LDA calculations in GPAW are used to find, among 13 crystals that contain gallium, one with a band gap of 2.355 eV. A result within 0.080 eV counts as a match. Candidates are calculated one by one. The geometries used here come from an earlier relaxation with PBEsol.

For all candidates, the mean atomic mass is known in advance. It is listed here.

```
candidate           mean atomic mass (u)
Ga3SbP2 (Imm2)                        65
AlGa2AsN2 (P3m1)                      45
Al2GaInAsN3 (Amm2)                    44
YScGaN3 (Imm2)                        41
TaGaP (P-62m)                         94
AlGaInAs3 (Imm2)                      73
Ga3AsP2 (P3m1)                        58
GaPtRe2 (Pmmm)                       159
NaGaS2 (I-42d)                        39
GaIn3Sb3As (Pmm2)                    107
Ga2InP3 (Imm2)                        58
Sc2Ga5InN8 (P-42m)                    42
GaNi6Si2 (P-62m)                      53
```

Earlier data on crystals that contain gallium link the mean atomic mass to the band gap. A higher mean atomic mass there mostly means a smaller band gap. This directs the search. First candidate: Ga3SbP2, with a band gap of 0.579 eV. Too low. NaGaS2 is chosen next for its lower mean atomic mass of 39 u. The result is 2.365 eV. This crystal is the match. The search took two runs.